Goal: which of 11 films that contain magnesium has an ionisation energy of 4.8 eV, within 0.1 eV? Ionisation energy calculated one candidate at a time, with PBE in VASP 6.6.1. Below is the band gap for every candidate, taken from earlier calculations.

```
candidate         crystal structure   film  band gap (eV)
MgHg2Te2Se(100)               I-4m2  9.2 Å           0.86
MgZn2O3(11-20)                 P3m1  4.9 Å           1.91
MgZn2CdTe4(010)                  Cm  9.0 Å           1.77
MgCd4TeS4(100)                I-4m2  4.3 Å           1.59
MgSnO3(0001)                    R-3  4.8 Å           2.99
LiMgH3(11-20)                   R3c  7.4 Å           2.98
MgPb2Te2Se(110)                I4mm  6.3 Å           0.67
Mg3PN(100)                     Pnma  8.9 Å           0.98
MgTiCu2O4(010)                 C2/m  6.1 Å           1.56
MgCdTe2(11-20)                 P3m1  7.0 Å           2.11
MgZnCdTe3(11-20)               P3m1  6.8 Å           1.81
```

Earlier results on films that contain magnesium: band gap and ionisation energy mostly rise together. A larger band gap usually means a higher ionisation energy. This guides which candidate to try.

Run 1 is MgSnO3(0001). Its ionisation energy comes out at 5.6 eV.

The value is too high. With a smaller band gap of 2.11 eV, MgCdTe2(11-20) is next and gives 5.6 eV.

Over target, so smaller band gap next. Candidate Mg3PN(100), band gap 0.98 eV. Result: 3.4 eV.

Linear estimate for band gap: 1.70 eV. MgZn2CdTe4(010) is closest among those left, with 1.77 eV. Value 5.4 eV.

Linear estimate: band gap near 1.53 eV. Nearest remaining candidate is MgTiCu2O4(010), at 1.56 eV. Got 4.8 eV.

That matches the target of 4.8 eV. This is the crystal we looked for.